Using GPAW 26.7.0 with PBEsol, runs at several values of the thickness of a film with (110) faces are made until the work function of Ba3Sr (Fm-3m) is within 0.004 eV of 2.489 eV. Runs are available only at the following settings: 3.4, 6.8, 10.3 and 13.7 Å.

A first run at 10.3 Å yields 2.478 eV. Too low so far. To find out which way to move, a second run is done at 6.8 Å, with a result of 2.476 eV. The result got further from the target, so the next try is at 13.7 Å, on the other side, with a result of 2.488 eV. This is close enough to 2.489 eV, so no further runs are needed.